**Searching crystals that contain lead for a target minimum direct gap**

Goal of this workflow: among 13 crystals that contain lead, find one whose minimum direct gap is within 0.1 eV of 1.7 eV. The candidates are calculated one at a time in GPAW at the PBEsol level. Each candidate's formation energy is known from previous calculations and is listed below.

```
candidate            formation energy (eV/atom)
Sr2TiPbO6 (Fm-3m)                       -2.4523
CdPbSe2 (R-3m)                          -0.4983
SrZrHfPbO6 (F-43m)                      -2.9342
HfTiPb2O6 (Pmm2)                        -2.4513
TiFe2PbO6 (R3)                          -1.7187
Pb4IBr7 (Cm)                            -0.9887
ZnWPb2O6 (Fm-3m)                        -1.6287
BaZrHfPbO6 (I-4)                        -2.9653
ZrTiPb2O6 (Fm-3m)                       -2.4249
Cd2Pb2Te3Se (P3m1)                      -0.2762
HfTi2Pb3O9 (P4mm)                       -2.4151
CsRbPb2Cl6 (P4/mmm)                     -1.5252
BeCd2PbSe4 (Pmm2)                       -0.5070
```

For crystals that contain lead, earlier calculations suggest that as formation energy rises, minimum direct gap tends to fall. The choice of the next candidate follows this trend.

The first candidate is SrZrHfPbO6, and its minimum direct gap comes out at 3.1 eV. We need to come down, so we try CsRbPb2Cl6, whose formation energy of -1.5252 eV/atom is higher. The calculation gives 1.7 eV. Since the value is within the tolerance, this is the crystal the search was meant to find.